Which of 16 crystals of space group Cmmm had a bulk modulus of 237.2 GPa, within 6.0 GPa? To find out, we calculated the bulk modulus of one candidate at a time, using PET-MAD-S 1.6 in UPET. For each candidate, the mean nearest-neighbour distance was available from earlier calculations, and we gathered these values into the table below.

```
candidate  mean nearest-neighbour distance (Å)
LaWB4                                   2.0595
Ta2VW3                                  2.6992
Zr2TiNbN4                               2.2103
TiAl5Ru6                                2.5873
HfGeO4                                  1.9267
TiSiO4                                  1.8172
HfTa2NbN4                               2.2079
VInS2O2                                 2.0624
W3MoSi8                                 2.5873
Ti2NbVN4                                2.0996
HfTiW2O8                                1.9936
ZnPb3Te4                                3.0988
Al7Ru                                   2.7115
TiTaAl6                                 2.7019
YSc4GaN6                                2.2218
TiTaMo4                                 2.7229
```

We used a trend seen in earlier results for crystals of space group Cmmm: those with a larger mean nearest-neighbour distance mostly had a lower bulk modulus. This guided which candidate we picked.

The first candidate was W3MoSi8, and its bulk modulus came out as 200.2 GPa. The result was below the target. We therefore picked YSc4GaN6, with a smaller mean nearest-neighbour distance of 2.2218 Å, and got 185.5 GPa. The calculation for YSc4GaN6 moved away from the target. This went against the rule of thumb, so the mean nearest-neighbour distance did not tell the whole story. The search continued. Since the value was too low, the next candidate needed a smaller mean nearest-neighbour distance. We took HfGeO4 (1.9267 Å), which gave 236.6 GPa. The value lay within the tolerance, so this crystal was the one, and the search was complete after three runs.